The aim is to find the pressure that brings the density of Ge3Sn3TeSe3S2 (Amm2) to 5.795 g/cm³, within a tolerance of 0.010 g/cm³. The calculations are carried out with PBEsol in VASP 6.6.1. The accessible settings are limited to 0, 0.5, 1 and 1.5 GPa, and the answer is therefore confined to these values.

The first run, at 1 GPa, gave 5.885 g/cm³. Given that pressure raises the density, a value that is too high indicates on which side the next setting should lie. Accordingly, 0 GPa was chosen and gave 5.768 g/cm³. With the target between the values at 0 GPa and 1 GPa, the intermediate setting 0.5 GPa was tried. It gave 5.829 g/cm³. No available setting gives a result within the tolerance. The two settings on either side of the target of 5.795 g/cm³ are 0 GPa and 0.5 GPa, and the closer of them is 0 GPa, which gave 5.768 g/cm³. Linear interpolation between their results indicates a setting of about 0.22 GPa.

All runs mentioned so far are summarised below, in the order they were made.

```
pressure (GPa)  density (g/cm³)
1                         5.885
0                         5.768
0.5                       5.829
```